The search asks which of 10 crystals of four elements has a band gap of 3.11 eV, within 0.06 eV. The band gap is calculated with PBE in GPAW, one candidate at a time. The crystal structures used here had already been relaxed with PBEsol before these calculations were run. Each candidate's mean atomic mass was already known, and these values are collected below.

```
candidate           mean atomic mass (u)
Co2NiMo2Si4 (P3m1)                  53.4
Zn2CdSeS2 (P3m1)                    64.4
AlGaInAs3 (Cm)                      72.7
Al2GaAs2P (Imm2)                    50.8
LaGaTe2H2 (Pmm2)                    77.6
BaZrAl2O6 (R32)                     37.9
Hf2V2Si3Ge (Pm)                     77.0
InSbTe2Se (Imm2)                   114.2
PtSn3Se4S4 (C2/m)                   82.9
Ni2Pd2Si3Ge (Pm)                    60.9
```

Since earlier results for crystals of four elements show that those with a higher mean atomic mass mostly have a smaller band gap, the mean atomic mass served as a guide in choosing the next candidate.

A first calculation, for PtSn3Se4S4, returns 0.31 eV. The result is too low. A crystal with a lower mean atomic mass is chosen next, namely BaZrAl2O6, with 37.9 u, and the calculation gives 3.11 eV. This crystal is therefore the one the search was looking for, found after two runs.